This section identifies which of 11 films that contain phosphorus has an electron affinity of 4.126 eV, within 0.050 eV. We calculated candidates one by one with LDA in SIESTA. The crystal structures had been relaxed beforehand with r2SCAN. Earlier calculations give the band gap of every candidate. These values are listed below.

| candidate | crystal structure | film | band gap (eV) |
|---|---|---|---|
| Ba2Sr2P2O(100) | I4/mmm | 9.6 Å | 1.169 |
| Al2PN(11-20) | P3m1 | 6.9 Å | 1.492 |
| Ga2In3As3P2(11-20) | R3m | 4.1 Å | 1.686 |
| Al3GaInP5(11-20) | R3m | 5.9 Å | 0.475 |
| AlGaPN(11-20) | P3m1 | 5.2 Å | 1.074 |
| Ga5P4N(100) | Imm2 | 7.4 Å | 1.426 |
| GaIn2AsP2(010) | Cc | 12.3 Å | 1.060 |
| In2AsP(11-20) | R3m | 4.2 Å | 1.720 |
| Al5SbAs3P(11-20) | R3m | 8.1 Å | 0.963 |
| Ga3Sb2P(100) | Imm2 | 6.2 Å | 0.156 |
| GaP(11-20) | wurtzite | 3.8 Å | 1.878 |

For films that contain phosphorus, earlier results show that the electron affinity is mostly smaller where the band gap is larger. The search made use of this.

The first calculation, for Ba2Sr2P2O(100), gives 0.565 eV. To raise the result, we chose Ga3Sb2P(100), whose band gap is smaller (0.156 eV). This gives 4.823 eV. The linear estimate for the band gap is 0.322 eV. Among those left, Al3GaInP5(11-20) is closest, at 0.475 eV. Its value is 5.030 eV. The result for Al3GaInP5(11-20) runs against the expected trend. So the band gap does not fully determine the outcome. To lower the result, we chose Al5SbAs3P(11-20), whose band gap is larger (0.963 eV). This gives 4.246 eV. A linear estimate places the target near a band gap of 1.038 eV. The closest remaining candidate is GaIn2AsP2(010), with 1.060 eV, which gives 4.139 eV. This is the crystal that was sought.